Tuning the volume per atom of SiO2 (P6_222) through the biaxial strain in the (0001) plane

For SiO2 (P6_222), the volume per atom is to be brought to 14.314 Å³, within 0.020 Å³, by varying the biaxial strain in the (0001) plane. Calculations with PET-OMat-S in UPET supply the values. No setting other than 0, +1, +2 and +3 % is available for a run.

Run one is made at 0 % and gives 14.020 Å³.

The value so far is too low. Since stretching a crystal usually gives it more volume, the next setting is +1 %. It gives 14.137 Å³.

The target has not yet been reached in this direction, so +2 %, further along, is tried next and gives 14.240 Å³.

A straight line through the last two runs reaches the target at about +2.7 %. The nearest available setting is +3 %, which gives 14.327 Å³.

With the target at 14.314 Å³, the result falls within the tolerance. The search therefore stops.